**Which of the crystals that contain sulfur has the wanted band gap**

Which of 11 crystals that contain sulfur has a band gap of 0.74 eV, within 0.03 eV? To find out, the band gap is calculated with PBEsol in Quantum ESPRESSO for one candidate at a time. The atomic positions and cell shapes had already been relaxed with r2SCAN before the present calculations.

As a guide, the following table lists the known mean atomic mass of each candidate.

| candidate | structure | mean atomic mass (u) |
|---|---|---|
| Ge2Sb2Te3S2 | Cm | 92.86 |
| Sn8Se5S3 | C2/m | 90.04 |
| Cu2SnS3 | Cm | 57.00 |
| Pb2SeS | R-3m | 131.36 |
| ZnHgTeS | P3m1 | 106.41 |
| Zn2CdHgS4 | Cm | 71.50 |
| ZnHg2PbTe2S2 | P3m1 | 124.13 |
| ZnBeCdHgS4 | Cm | 64.45 |
| LaTa2AlS8 | C2 | 65.36 |
| Sc2PbB2S7 | R32 | 45.26 |
| InCdS2Cl | P2/m | 65.36 |

Among crystals that contain sulfur, a higher mean atomic mass mostly goes with a smaller band gap, as earlier results show. This tells us which candidates to try first.

The first candidate is ZnHgTeS. Its band gap is 0.00 eV. The result lies below the target, and we therefore turn to a crystal with a lower mean atomic mass: LaTa2AlS8, whose mean atomic mass is 65.36 u. It gives 0.73 eV. This value lies within the tolerance of the target, so this crystal is the one we were looking for.